The task was to find the biaxial strain in the (0001) plane at which the density of Zr3CN (R3c) reached 6.55 g/cm³, within 0.01 g/cm³. This was answered with calculations using PET-OMat-S in UPET. Runs were limited to 0, +1, +2 and +3 %, and the answer was sought among these settings only.

Starting at 0 %, the calculation returned 6.64 g/cm³. Because stretching a crystal usually lowers its density, a value that was too high pointed towards +2 %. The run at +2 % gave 6.46 g/cm³.

The last two runs, joined by a straight line, pointed to about +1.0 %. The next run was therefore made at +1 %, the nearest available setting, and gave 6.56 g/cm³. That result was close enough to 6.55 g/cm³, so the search stopped after three runs.